Calculations with PBEsol in the unnamed plane-wave code are run on 10 oxygen vacancies, one after the other, until one has a defect formation energy of 5.029 eV within 0.080 eV. The maximum shift of a host atom of each candidate is known from earlier calculations:

| candidate | crystal structure | defect | max. shift of a host atom (Å) |
|---|---|---|---|
| FeCO3 | R-3c | O vacancy, cell of 29 atoms | 0.777 |
| WMoO6 | Pc | O vacancy (site 1 of 6), cell of 31 atoms | 0.439 |
| Ta3NbN4O4 | Cm | O vacancy (site 4 of 4), cell of 35 atoms | 0.195 |
| SrSc2ZrO6 | Pmc2_1 | O vacancy (site 4 of 4), cell of 39 atoms | 0.126 |
| NbVO4 | P2_1/c | O vacancy (next to 1 Nb and 2 V), cell of 35 atoms | 0.346 |
| CrAg2O2 | P-3m1 | O vacancy, cell of 34 atoms | 0.494 |
| Ba2ZrTiO6 | P4mm | O vacancy (next to 2 Zr), cell of 29 atoms | 0.122 |
| Mg2ZnO3 | P2_1/m | O vacancy (next to 5 Mg and 1 Zn), cell of 23 atoms | 0.486 |
| Li2V2MnFeO8 | C2/m | O vacancy (next to 1 Li, 1 Mn and 1 V), cell of 41 atoms | 0.120 |
| ZrTiPb2O6 | Pmm2 | O vacancy (next to 2 Zr), cell of 29 atoms | 0.154 |

The choice is guided by earlier results for oxygen vacancies. In these, the defect formation energy is mostly lower where the maximum shift of a host atom is larger.

The search begins with the O vacancy in SrSc2ZrO6. The calculated defect formation energy is 5.960 eV.

This is too high. A crystal with a larger maximum shift of a host atom is next: the O vacancy in WMoO6, with 0.439 Å. It gives 3.804 eV.

Drawing a straight line through the last two results gives a maximum shift of a host atom near 0.261 Å. Next is the O vacancy in Ta3NbN4O4, with 0.195 Å. It gives 5.738 eV.

Linear estimate: a maximum shift of a host atom of about 0.284 Å. Nearest candidate left: the O vacancy in NbVO4, with 0.346 Å. Result: 5.075 eV.

This meets the target of 5.029 eV. The search ends here.